## A search over biaxial strain in the (100) plane for a chosen strain normal to the plane of SnPbTeSe (P2_1/m)

For SnPbTeSe (P2_1/m), the question was at which biaxial strain in the (100) plane its strain normal to the plane would equal 1.9 %, to within 0.2 %. Runs with PBEsol in VASP 6.6.1 were made to answer it. Only the settings -2.4, -1.2, +1.2 and +2.4 % were available for the runs.

A first run was made at −1.2 % and gave 0.9 %.

The result up to this point had been too low. As a crystal that is stretched in a plane usually gets thinner across it, −2.4 % lay on the side that should correct this, and it gave 1.9 %. This was within the tolerance, and the search ended there.